Which of 10 crystals of space group Pmc2_1 has a formation energy of -2.461 eV/atom, within 0.080 eV/atom? We calculate the formation energy with PBEsol in the unnamed plane-wave code, one candidate at a time.

The table lists the mean nearest-neighbour distance for each candidate. These values come from earlier calculations.

| candidate | mean nearest-neighbour distance (Å) |
|---|---|
| HfWO5 | 1.84 |
| HfMoO5 | 1.83 |
| MgZnO2 | 1.97 |
| SrLi2CdSb2 | 2.90 |
| PdPtGe2 | 2.48 |
| AlBN2 | 1.66 |
| VCrAs2 | 2.39 |
| Zr2SiC | 2.35 |
| HfTiO4 | 1.89 |
| BaNa2CdSb2 | 3.12 |

In crystals of space group Pmc2_1, mean nearest-neighbour distance and formation energy mostly rise together: a larger mean nearest-neighbour distance goes with a higher formation energy. Earlier results show this, and we use it here. We calculate MgZnO2 first. It gives -2.068 eV/atom. Above the target. Next candidate: HfMoO5, with a smaller mean nearest-neighbour distance of 1.83 Å. Result: -2.409 eV/atom. The result is within the tolerance of the target. We have found the crystal.